At which share of Ni replaced by Pt does the maximum atomic spin moment of FeNi3 (Cu3Au type) reach 3.25 μB, within 0.02 μB? We answer this with PBEsol calculations in Quantum ESPRESSO 7.5. Calculations can be done at 0, 33.3, 66.7, 83.3 and 100 % only.

We start at 0 %. The result is 2.86 μB. The first run used a setting at one end of the range. Its result was too low. Only settings on one side remain, so the next run uses 33.3 %. It gives 3.04 μB. A straight line through the last two runs reaches the target at about 72 %. The nearest available setting is 66.7 %. It gives 3.18 μB. From a straight line through the last two points, the target lies at about 83 %. The run at 83.3 % gives 3.20 μB. The last step went the right way but not far enough. The next run is at 100 %. It gives 3.26 μB. That is close enough to 3.25 μB. No further runs are needed.